This section searches 9 crystals that contain barium for one with an effective hole mass of 0.14 mₑ. A deviation of 0.02 mₑ is allowed. Each candidate is calculated separately with LAK in VASP. The atomic positions and cells were relaxed with PBEsol beforehand. The next table shows one value per candidate. It is the minimum direct gap, taken from earlier calculations.

```
candidate   structure  minimum direct gap (eV)
BaHfTiSnO6      F-43m                    3.116
BaSrZrTiO6       Pmm2                    3.096
BaSr2Hf3O9      P-3m1                    4.767
BaPCl              Cc                    1.260
BaLi4Se2I2     P4/mmm                    1.784
BaCaBr2F2         R3m                    5.256
Ba2Ag2TeC       P-6m2                    0.368
BaCl2           P-62m                    5.152
BaZrPb2O7        Imma                    1.008
```

We use a trend to guide the search. For crystals that contain barium, earlier results link a larger minimum direct gap to a larger effective hole mass in most cases.

For the first run, I chose BaHfTiSnO6. Its calculated effective hole mass is 0.87 mₑ.

Since the value is too high, the search moves to a smaller minimum direct gap. The next candidate is Ba2Ag2TeC, with 0.368 eV. It gives 0.14 mₑ.

The target of 0.14 mₑ is met within the tolerance. The search over crystals took two runs.